The task is to find the biaxial strain in the (010) plane that brings the band gap of LiC (Immm) to 3.178 eV, within 0.004 eV, with PBEsol calculations in VASP 6.6.1. No settings other than 0, +1, +2 and +3 % were accessible to the calculations.

At 0 %, the first run yields 3.146 eV.

The value from the first run, made at an extreme setting, lies below the target. With the search thus confined to one side, +1 % follows and gives 3.175 eV. With this value inside the tolerance, no further runs are needed.